This section determines which thickness of a hydrogen-capped film with (110) faces brings the ionisation energy of SiGe (zinc blende) to 4.380 eV within 0.010 eV, using WC in SIESTA. Structural relaxation preceded these calculations and was performed with PBE. Calculations are available only at 4, 9.9, 15.9 and 21.8 Å.

The search starts at 15.9 Å, where the result is 4.409 eV. The result lies above the target. To find out which way to move, a second run is made at 21.8 Å, giving 4.381 eV. This satisfies the tolerance around the target 4.380 eV, and the search concludes after two runs.